# The in-plane stress of TiSi2O6 (C222) as a function of biaxial strain in the (100) plane

At which biaxial strain in the (100) plane does the in-plane stress of TiSi2O6 (C222) reach -3.970 GPa, within 0.400 GPa? We answer this with LDA calculations in VASP. Only the settings -2.4, -1.2, +1.2 and +2.4 % are available for runs.

Starting at -1.2 % gives -1.899 GPa. It is known that more stretching needs more tensile stress. The value so far is too high, so the next run uses -2.4 %, with a result of -3.706 GPa. The deviation from the target of -3.970 GPa is within the tolerance, so no further runs are needed.